**Finding the share of Mg replaced by Be that gives MgC2 (rutile) the refractive index at 589 nm with excitons we want**

We want the share of Mg replaced by Be at which the refractive index at 589 nm with excitons of MgC2 (rutile) reaches 2.191, within 0.030, and we find it with HSE06+BSE calculations in VASP. Before these calculations, we relax the crystal structures with a different method, r2SCAN+rVV10. We can only run calculations at 0, 25, 50 and 100 %, so those are the settings we have to work with.

At 0 %, our first calculation gives 2.105. Starting at an end of the range, we get a value that is too low. That leaves one direction to search in. 25 % comes next and gives 2.209. That falls inside the tolerance around the target, and we are done after two runs.